Using PET-MAD-S 1.6 in UPET, we work through 11 crystals of 5 elements, one at a time, in search of an elastic constant C11 of 190.4 GPa within 6.0 GPa. Previous calculations already determine the mean nearest-neighbour distance for every candidate, which the table summarises.

```
candidate       structure  mean nearest-neighbour distance (Å)
Al2GaInBP5            R3m                                2.273
BaSrHf2Pt4Bi4         R3m                                2.800
AlGaIn2Sn8P4        P-6m2                                2.825
Y2Nb2SeSN4          P-6m2                                2.215
NbSiGe2Sn2C2         P3m1                                2.157
Zr2Ti2NbWN6          P3m1                                2.179
AlGa3In4Sb4As4        R3m                                2.552
GaInB2Sb2P2          P3m1                                2.171
ZnCdHg4Te4S2         P3m1                                2.675
Cu3AgGe4P4S4          R3m                                2.235
NaLiVBiO6              R3                                1.936
```

The choice follows a trend from earlier results for crystals of 5 elements: where the mean nearest-neighbour distance is larger, the elastic constant C11 is mostly lower.

1. The search starts at GaInB2Sb2P2, whose elastic constant C11 is 159.5 GPa.
2. This is too low, so we turn to a crystal with a smaller mean nearest-neighbour distance: NbSiGe2Sn2C2, with 2.157 Å, which gives 137.2 GPa.
3. For NbSiGe2Sn2C2, the result departs from the target despite the rule of thumb. The mean nearest-neighbour distance alone does not determine the outcome. Since the result is too low, the next candidate has a smaller mean nearest-neighbour distance. We choose NaLiVBiO6 (1.936 Å) and obtain 190.8 GPa.

This crystal meets the target of 190.4 GPa, and the search stops.